The question was at which pressure the volume per atom of GeSn (zinc blende) reached 26.9 Å³, within 0.1 Å³. It was answered with r2SCAN+rVV10 calculations in VASP 6.6.1. Runs were available for 0, 1, 2 and 4 GPa, and only for these.

A first run was made at 0 GPa. It gave 28.5 Å³. The result up to this point was too high, and pressure lowers the volume per atom. The search accordingly moved to 1 GPa, where the value was 28.0 Å³. A straight line through the last two runs reached the target at about 3.2 GPa. The nearest available setting was 4 GPa, which gave 26.8 Å³. Since this met the target within the tolerance, the search was complete after three runs.